# Dependence of the mean nearest-neighbour distance of MoN (P6_3/mmc) on biaxial strain in the (0001) plane, with a search for a set value

The question addressed here is at which biaxial strain in the (0001) plane the mean nearest-neighbour distance of MoN (P6_3/mmc) equals 2.154 Å to within 0.002 Å. Calculations with PBE+rVV10L in VASP are used to answer it. The available runs are restricted to the settings -2, -1, 0, +1 and +2 %.

Starting at 0 %, the calculation returns 2.162 Å. The last value was too high. Because stretching a crystal usually moves its atoms apart, the search continued at -2 %, where the value is 2.146 Å. A straight line through the last two runs reaches the target at about -1.0 %. The nearest available setting is -1 %, which gives 2.154 Å. The value is within the tolerance of the target, so the search stops here, after three runs in total.